### The strain along [11-20] under uniaxial stress at which TiSn3S8 (R-3m) reaches a target minimum direct gap

We look for the strain along [11-20] under uniaxial stress at which the minimum direct gap of TiSn3S8 (R-3m) reaches 0.795 eV within 0.005 eV, and answer this with r2SCAN calculations in VASP 6.6.1. Before these calculations, the crystal structures are relaxed with PBEsol. Calculations are possible at 0, +1, +2 and +3 % and at no intermediate or further settings.

At 0 %, the first run yields 0.816 eV. A first result above the target at the outermost setting leaves only one direction open. The search therefore turns to +1 % and finds 0.792 eV. The result meets the target within the tolerance, and the search stops after two runs.